To find the biaxial strain in the (11-20) plane that brings the volume per atom of In2O3 (R-3c) to 13.063 Å³ within 0.020 Å³, a series of PBE+D3(BJ) calculations was run in CP2K 2026.2. Calculations are, however, available only at -1, 0, +1 and +2 %, so the answer must be drawn from these settings alone.

At 0 %, the calculation yields 13.217 Å³.

-1 % is the setting taken next. The reasoning is straightforward: the value is at present too high, and stretching a crystal usually gives it more volume. At -1 % the calculation gives 13.073 Å³.

The target of 13.063 Å³ is thereby met to within the tolerance, and the search stops here.